For SnS2 (Fd-3m), the biaxial strain in the (001) plane is varied until the volume per atom reaches 23.87 Å³, within 0.02 Å³. Each value comes from PBEsol in CP2K 2026.2. Runs are only possible at the settings -0.5, 0, +0.5 and +1 %.

Starting at 0 %, the result is 24.01 Å³.
The value so far is too high. Since stretching a crystal usually gives it more volume, the next setting is −0.5 %, which gives 23.87 Å³.
This meets the target of 23.87 Å³ within tolerance, and the search ends after two runs in total.